We search for the pressure at which the band gap of GaInAsP (Pmm2) equals 1.436 eV within 0.008 eV, using TASK in VASP. The geometries are those obtained by relaxing each crystal with HSE06. Runs can only be done at 0, 0.5, 1 and 2 GPa. Nothing in between is available.

At 0 GPa, the first calculation yields 1.351 eV. Run 1 was at an end of the available range. The value was too low. The search continues on the one remaining side. Setting 1 GPa gives 1.441 eV. That is close enough to the target of 1.436 eV, so the search stops here after two runs. An exact value of 1.436 eV would lie at about 0.944 GPa, by interpolation between runs.